Target: a minimum direct gap of 1.88 eV ± 0.01 eV for MgAl2SnO6 (R32). Runs with optB86b-vdW in VASP vary the pressure until the target is met. Structure relaxation precedes these calculations and uses r2SCAN. Runs are possible only at 0, 4, 8 and 12 GPa.

Starting at 0 GPa, the calculation returns 1.73 eV. The opening run takes an extreme setting. Its value comes out too low, so only the settings on one side stay in play. Next is 4 GPa, which gives 1.78 eV. The linear estimate from the last two runs is about 12.0 GPa. We run at 12 GPa, the closest available setting, and get 1.88 eV. The value falls within the tolerance. No further run is needed.

The following table gives every run, in the order it was made.

```
pressure (GPa),minimum direct gap (eV)
0,1.73
4,1.78
12,1.88
```